I sought, among 14 crystals of space group Pm, a crystal with an effective hole mass of 1.70 mₑ within 0.06 mₑ. The effective hole mass was computed with LDA in VASP, one candidate at a time.

Earlier calculations provide the band gap of every candidate, and I collect them here.

```
candidate	band gap (eV)
ScAlGa2N4	2.8
Y2ScGaN4	1.6
Nb3Al2GaN8	0.4
Zn3BeCd4S8	1.5
Zn8Cd2Te3Se4S3	0.5
HfSi5N8	2.9
ZrSi5N8	2.6
MgZn3Se3S	1.5
LaLu2YO6	3.6
ScBiSb2Te6	0.3
AlInAsP	0.9
BaCaHf2O6	3.3
AlGaSbP	0.3
Hf2GeSnO8	2.8
```

In earlier results for crystals of space group Pm, the band gap and the effective hole mass have mostly risen together, a larger band gap going with a larger effective hole mass. I follow this trend in picking the next candidate.

The first candidate is Zn3BeCd4S8, with an effective hole mass of 0.44 mₑ. Too low. The next choice is therefore BaCaHf2O6, with a larger band gap of 3.3 eV. Its result is 1.66 mₑ. I thus arrive at BaCaHf2O6, whose value of 1.66 mₑ meets the target of 1.70 mₑ.